At which pressure does the mean nearest-neighbour distance of Ga2GeTe4 (R-3m) reach 2.7834 Å, within 0.0010 Å? We answer this with rev-vdW-DF2 calculations in VASP. We can only run the calculations at 0, 1.5, 3 and 4.5 GPa.

Starting at 0 GPa yields 2.7985 Å. So far the result is too high. We know that pressure usually brings the atoms closer together. This points to 3 GPa, which gives 2.7828 Å. The result meets the tolerance. We stop here.